The target was a mean nearest-neighbour distance of 2.35 Å for Sr2TiBr2N2 (I4/mmm), within 0.01 Å, reached by varying the pressure. The calculations used PBEsol in ABINIT. Runs were possible only at 0, 5, 10, 15 and 20 GPa.

The search started at 0 GPa, which gave 2.42 Å. The value so far was too high. Since pressure usually brings the atoms closer together, the next run used 5 GPa, which gave 2.38 Å. The last two results, joined by a straight line, pointed to about 8.7 GPa. The nearest setting was 10 GPa, which gave 2.35 Å. That met the target of 2.35 Å within the tolerance, which closed the search.